This section describes a search for the pressure that brings the volume per atom of Sr2TiO4 (I4/mmm) to 12.99 Å³, with a tolerance of 0.03 Å³. All runs use r2SCAN in VASP. No setting other than 0, 2, 4, 6 and 8 GPa can be used in a run.

Starting at 0 GPa, the first result is 13.66 Å³.

Because pressure lowers the volume per atom and the current value is too high, 2 GPa is chosen for the next run. It yields 13.47 Å³.

To continue the change that moved the value toward the target, the next run is placed at 4 GPa. The result is 13.30 Å³.

The last two runs are joined by a straight line, which meets the target at roughly 7.6 GPa. A run at 8 GPa, the nearest available setting, yields 12.98 Å³.

With this result inside the tolerance, the search is complete after four runs.

The runs described in this section are collected below in the sequence in which they were made.

| pressure (GPa) | volume per atom (Å³) |
|---|---|
| 0 | 13.66 |
| 2 | 13.47 |
| 4 | 13.30 |
| 8 | 12.98 |